Which pressure gives SrHfSb6 (Cm) a density of 7.08 g/cm³, within 0.05 g/cm³? We address this with RPBE calculations in SIESTA. Calculations are available only at 0, 1.5, 3 and 6 GPa.

We start at 0 GPa. This gives 6.73 g/cm³. The current result is too low. It is known that pressure raises the density. This points to 1.5 GPa, which yields 7.07 g/cm³. The result 7.07 g/cm³ at 1.5 GPa lies within the tolerance. The search ends after two runs.